### Matching a wanted mean nearest-neighbour distance within crystals of three elements

Target: a mean nearest-neighbour distance of 2.59 Å, with a tolerance of 0.02 Å, from a pool of 9 crystals of three elements. We calculate candidates one by one with PET-OMat-S in UPET. Listed below is the known mean atomic mass for each of the candidates.

| candidate | structure | mean atomic mass (u) |
|---|---|---|
| BaTiO3 | P6_3/mmc | 46.6 |
| V2CuO6 | P-1 | 29.0 |
| Ga3InP4 | R3m | 56.0 |
| CaTi2S4 | C2/m | 37.7 |
| TaAlCu2 | P4mm | 83.8 |
| FeCoPt | Imm2 | 103.3 |
| NiCu2Ag | P3m1 | 73.4 |
| In4CoPd | P4/mmm | 104.1 |
| LaIrP | I4_1md | 120.7 |

We can use what is known for crystals of three elements. In earlier results, those with a higher mean atomic mass mostly had a larger mean nearest-neighbour distance, so that is how we pick. Starting with CaTi2S4, we get 2.51 Å. Too low, which points to a higher mean atomic mass. BaTiO3, at 46.6 u, gives 2.17 Å. BaTiO3 went the wrong way despite its mean atomic mass. So mean atomic mass alone does not decide it, and the search goes on. Since that is too low, we choose FeCoPt, with a higher mean atomic mass of 103.3 u, and obtain 2.52 Å. A linear estimate through the last two points suggests a mean atomic mass near 114.6 u. LaIrP, with 120.7 u, is the nearest candidate left, and it gives 2.60 Å. This is the crystal we were after, found after four runs.